The aim of this search is to identify, among 15 crystals of space group P-6m2, one whose maximum zone-centre phonon frequency without LO shift equals 537.27 cm⁻¹ to within 20.00 cm⁻¹. Each candidate was calculated individually with UPET at the PET-OMat-S level.

The table below gives the mean nearest-neighbour distance of each candidate, taken from earlier calculations.

| candidate | mean nearest-neighbour distance (Å) |
|---|---|
| TaRu2N3 | 2.135 |
| ZrTiWC | 2.371 |
| FeNiIr2 | 2.559 |
| VIr6Re | 2.701 |
| Mn3Pd | 2.491 |
| NiRu2Mo | 2.616 |
| Na6SiS | 2.945 |
| Sr3Te2Se | 3.287 |
| TaNiN2 | 2.162 |
| Al6CuRu | 2.513 |
| Mn6GaSn | 2.539 |
| ZrPd6Si3Ge3 | 2.528 |
| Li6CS | 2.155 |
| Cd2AsCl | 2.868 |
| Co2NiSiGe | 2.358 |

The choice of the next candidate draws on earlier results for crystals of space group P-6m2, in which a larger mean nearest-neighbour distance was mostly accompanied by a lower maximum zone-centre phonon frequency without LO shift.

1. The first calculation, for Li6CS, yields a maximum zone-centre phonon frequency without LO shift of 561.25 cm⁻¹.
2. This is too high, so a crystal with a larger mean nearest-neighbour distance was chosen next: TaNiN2, with a mean nearest-neighbour distance of 2.162 Å. It gives 545.06 cm⁻¹.

This is the crystal sought, identified after two runs.